I wanted to find out which of 12 crystals that contain scandium had a density of 10.79 g/cm³, within 0.30 g/cm³. The candidates were calculated one at a time with PET-OMat-S in UPET. The table below gives the mean atomic mass of every candidate, which was known before the search.

```
candidate        structure  mean atomic mass (u)
YScB2O6                R-3                    25
ScAlAu              P6_3mc                    90
ScAlGa2In2N6            Cm                    44
ScCr2             P6_3/mmc                    50
ScIr3           Cu3Au type                   155
ScPtBi        half-Heusler                   150
ScGaN2              P4/nmm                    36
ScAlN2              Pna2_1                    25
CsScCl3           P6_3/mmc                    57
RbScCuN2             P-4m2                    44
LaScAlN3              I4mm                    42
Sc2MnSiN4            P-6m2                    29
```

Earlier results for crystals that contain scandium showed that those with a higher mean atomic mass mostly had a higher density, and this was used to guide the choice of candidates.

The first candidate was ScIr3, with a calculated density of 16.80 g/cm³. This was too high, so a crystal with a lower mean atomic mass was chosen next: ScAlAu, whose mean atomic mass was 90 u. It gave 8.02 g/cm³. This was too low, so a crystal with a higher mean atomic mass was chosen next: ScPtBi, whose mean atomic mass was 150 u. It gave 10.71 g/cm³. This was the crystal that was being looked for, so the search ended.